The task is to find which of 13 crystals that contain indium has a density of 5.633 g/cm³, within 0.090 g/cm³. Single-candidate runs with rVV10 in the unnamed plane-wave code are used.

The following table gives the mean atomic mass, known beforehand, for every candidate.

| candidate | mean atomic mass (u) |
|---|---|
| In2Bi2Sb2Te9 (C2/m) | 136.0 |
| GaInS3 (Cmc2_1) | 56.1 |
| AlInP2 (P4/mmm) | 50.9 |
| InBiSe3 (R3m) | 112.1 |
| In2Te3 (R-3m) | 122.5 |
| InSe (C2/m) | 96.9 |
| InGeSb3S7 (P3m1) | 64.8 |
| In2TeO3 (Pma2) | 67.5 |
| InB2N3 (Fmm2) | 29.7 |
| In8MoSe6S (P3m1) | 95.0 |
| AlInSe2 (Cm) | 74.9 |
| ScInTe2Se (R3m) | 98.8 |
| Ga3InGeTe7 (P3m1) | 107.5 |

The selection uses a trend seen in earlier results for crystals that contain indium: a higher mean atomic mass mostly comes with a higher density. First, ScInTe2Se is calculated, giving 5.525 g/cm³. The result is too low. InBiSe3, with a higher mean atomic mass of 112.1 u, follows and gives 6.604 g/cm³. Since the result exceeds the target, the search turns to Ga3InGeTe7, whose mean atomic mass is lower, at 107.5 u. Its result is 6.115 g/cm³. Search ended without a match. From the results obtained and the search rule, the wanted crystal should have a mean atomic mass between 98.8 u and 107.5 u. No untried candidate falls in this interval. Closest result: ScInTe2Se, with 5.525 g/cm³.